This section looks at the lattice parameter a of Al3Tl3SbAs2P3 (P31m). We look for the pressure where it equals 7.1885 Å, within 0.0100 Å. All runs use PET-MAD-S 1.6 in UPET 0.3.1. Only the following settings are possible for the runs: 0, 2, 4 and 8 GPa.

We start at 8 GPa. The result is 6.9994 Å.
It is known that pressure usually shortens the lattice parameters. The current value is too low, so the next setting was 4 GPa. This run gave 7.1160 Å.
A linear estimate from the last two runs gives about 1.5 GPa. The closest setting we have is 2 GPa. The run there gives 7.1842 Å.
This is within the tolerance, and the search is finished.